Finding the pressure that sets the volume per atom of Ti9Nb (P-6m2)

We ask at which pressure the volume per atom of Ti9Nb (P-6m2) reaches 15.6 Å³, within 0.1 Å³. PBEsol calculations in VASP 6.6.1 answer this. Calculations are available only at 0, 5, 10 and 20 GPa.

The search begins at 0 GPa, with a result of 16.8 Å³. Because pressure lowers the volume per atom, a result that is too high points to 5 GPa. That setting gives 16.1 Å³. A linear estimate from the last two runs gives about 8.6 GPa. We run at 10 GPa, the closest setting, and obtain 15.6 Å³. This is within the tolerance of the target, so the search stops.

Below, the runs appear in the order in which they were carried out.

```
pressure (GPa)  volume per atom (Å³)
0                               16.8
5                               16.1
10                              15.6
```